The question is at which thickness of a hydrogen-capped film with (110) faces the minimum direct gap of GeSn (zinc blende) reaches 1.75 eV, within 0.07 eV. I answered it with PBEsol calculations in SIESTA 5.4.2. Structural relaxation was done separately, with PBE, before any of these values were calculated. We can only run at 4.4, 6.6, 8.8 and 11 Å, which means the closest match among those is the best we can report.

First run: 11 Å, giving 0.35 eV.

That first value was too low, and because it came from the setting at the edge of the range, there's just one direction left to try. 8.8 Å came next and gave 0.61 eV.

Still not there, though the change went the right way. The next run, at 6.6 Å, gives 1.04 eV.

That moved the right way but not far enough, so the next run is further on, at 4.4 Å. It gives 1.79 eV.

This one is inside the tolerance, which ends the search.